We looked for a crystal among 13 crystals that contain arsenic whose density is 12.5 g/cm³, with a tolerance of 0.1 g/cm³. Each candidate was calculated in turn with PBE+D3(BJ) in the unnamed plane-wave code.

We already have the mean atomic mass for all candidates. It is given in the following table.

| candidate | mean atomic mass (u) |
|---|---|
| InAs4 (P4/mmm) | 83 |
| RbAs8 (P-3m1) | 76 |
| As2Se (I4_1/amd) | 76 |
| TaAs (I4_1md) | 128 |
| BaMgAsF (P4/nmm) | 64 |
| SnAs (rock salt) | 97 |
| Na2AgAsF6 (I4mm) | 34 |
| RbAs2 (R-3m) | 78 |
| Na2AgAsF6 (Fm-3m) | 34 |
| BAs (zinc blende) | 43 |
| SnAs2Se2 (P-3m1) | 85 |
| TiAs (Cmmm) | 61 |
| InAs (zinc blende) | 95 |

To pick candidates, we used a trend from earlier results for crystals that contain arsenic. There, a higher mean atomic mass mostly comes with a higher density.

First we calculated RbAs8: 3.5 g/cm³. The value is below the target, so we picked SnAs, which has a higher mean atomic mass (97 u). Its result is 6.8 g/cm³. The result is too low. TaAs, with a mean atomic mass of 128 u, is a candidate with a higher mean atomic mass, and it gives 12.5 g/cm³. Since this is within the tolerance of the target, we can stop here.